We want to know at what biaxial strain in the (11-20) plane the density of AlGa5Sb6 (P3m1) comes to 5.65 g/cm³, give or take 0.01 g/cm³. To find out, we run PET-OMAD-S+D3(BJ) in UPET. The available settings are -1.5, -0.75, 0, +0.75 and +1.5 %. Nothing in between can be computed.

We start at 0 % and get 5.54 g/cm³.

It helps to remember that stretching a crystal usually lowers its density. Our value is too low, so -1.5 % is the next setting on the right side, and it gives 5.65 g/cm³.

The result lies within the tolerance, which completes the search.